The question was which of 12 crystals of space group P1 had an effective electron mass of 1.429 mₑ, within 0.050 mₑ. We calculated the effective electron mass one candidate at a time, with r2SCAN in VASP.

We started from earlier results. The table gives the band gap for each candidate.

| candidate | band gap (eV) |
|---|---|
| CdHg5Te6 | 0.83 |
| TiSiSnO6 | 4.01 |
| ZnCd2HgS4 | 1.19 |
| Zn3Cd8HgSe10S2 | 1.09 |
| Na6B2Se5S | 2.52 |
| Sc2TaNbO8 | 3.49 |
| Ga2In4As3P3 | 0.66 |
| CdHg5Se6 | 1.07 |
| Zn3CdHg2S6 | 1.34 |
| Al3GaTe2Se2S2 | 2.20 |
| CdHg5S6 | 1.58 |
| AlGaIn2S6 | 1.99 |

We relied on a trend seen in crystals of space group P1. Where the band gap was larger, the effective electron mass was mostly larger too. The next candidate was picked on that basis.

1. First came Al3GaTe2Se2S2. Its effective electron mass was 0.400 mₑ.
2. The result was below the target. We chose Sc2TaNbO8, whose band gap was larger at 3.49 eV. It gave 3.446 mₑ.
3. We drew a straight line through the last two results. It reached the target at a band gap of about 2.64 eV. The closest remaining candidate was Na6B2Se5S (2.52 eV). It gave 1.454 mₑ.

This was the crystal we were looking for. The search stopped.